This entry finds the pressure at which the volume per atom of ZrHf3N2 (Amm2) reaches 14.1 Å³, within 0.1 Å³. Calculations with AM05 in SIESTA supply each value. Only the settings 0, 5, 10, 15 and 20 GPa are available for this search.

The first run, at 5 GPa, gives 14.9 Å³. The value so far is too high. Since pressure lowers the volume per atom, the search moves to 15 GPa, which gives 14.3 Å³. A linear estimate from the last two runs puts the target near 18.3 GPa. The run at 20 GPa, the closest setting available, gives 14.0 Å³. This result is close enough to 14.1 Å³, and the search ends after three runs.